We look for the biaxial strain in the (110) plane at which the mean nearest-neighbour distance of Co9S8 (Fm-3m) reaches 2.121 Å, within 0.001 Å, and answer this with PBEsol calculations in VASP 6.6.1. At present the workflow accepts just the settings -1.5, -0.75, 0, +0.75 and +1.5 %.

The first result is 2.118 Å, at +0.75 %.

The last run leaves the value too low. It is known that stretching a crystal usually moves its atoms apart. Accordingly, the next run takes +1.5 %, giving 2.121 Å. This is within the tolerance, so the search ends.